# Al4CuPt (P4/mmm): setting the density by means of pressure

This section describes a search for the pressure that brings the density of Al4CuPt (P4/mmm) to 6.23 g/cm³, within 0.02 g/cm³. All runs use PBE in CP2K. The set of admissible settings is restricted to 0, 2, 4 and 6 GPa.

At 0 GPa, the starting point, the calculation returns 5.91 g/cm³.

The present value is too low. As pressure raises the density, the appropriate next setting is 2 GPa. The calculation at this setting gives 6.02 g/cm³.

A linear estimate based on the last two results places the target near 5.8 GPa. The run is made at the closest available setting, 6 GPa, and yields 6.22 g/cm³.

As this lies within the tolerance, the search terminates here.